# Memo: pressure needed to reach a target volume per atom for Ba2ZrTiO6 (Pmm2)

To find the pressure that brings the volume per atom of Ba2ZrTiO6 (Pmm2) to 13.654 Å³ (within 0.050 Å³), a series of r2SCAN+D3(BJ)-ATM calculations was run in the unnamed plane-wave code. Runs are available only at 0, 3, 6, 9 and 12 GPa.

First, at 0 GPa: 13.892 Å³. The value so far is too high. Since pressure lowers the volume per atom, the next run moves to 6 GPa, which gives 13.398 Å³.

The next setting comes from a straight line through the last two runs, which hits the target at roughly 2.9 GPa. Nearest available is 3 GPa, with 13.632 Å³. The result meets the target (13.654 Å³) within tolerance. Search complete.